What biaxial strain in the (001) plane puts the density of Na3LiNb4O12 (C2) at 4.01 g/cm³? Within 0.01 g/cm³ is good enough. We try settings one by one with PET-MAD-S 1.6 in UPET 0.3.1. We can't pick any setting we like. We can run at -1.5, -0.75, 0, +0.75 and +1.5 %, and only there.

At +0.75 %, the result is 3.92 g/cm³. That's our starting point. Right now we are too low. Here is the physics: stretching a crystal usually lowers its density. That points to -0.75 %. The result is 4.02 g/cm³. This one is within the tolerance. So we are finished. It took two runs. Interpolated between the runs, the setting for exactly 4.01 g/cm³ is about -0.600 %.